Using SIESTA with PBEsol, runs at several values of the share of P replaced by Te are made until the lattice parameter a of LiMgP (P-62m) is within 0.0070 Å of 6.6657 Å. Runs are available only at the following settings: 0, 5.56, 11.11 and 16.67 %.

The first run, at 5.56 %, gives 6.5793 Å. The result falls short of the target. A second run at 16.67 % is needed to see which way to go, and it gives 6.6654 Å. That falls within the tolerance, which completes the search in two runs.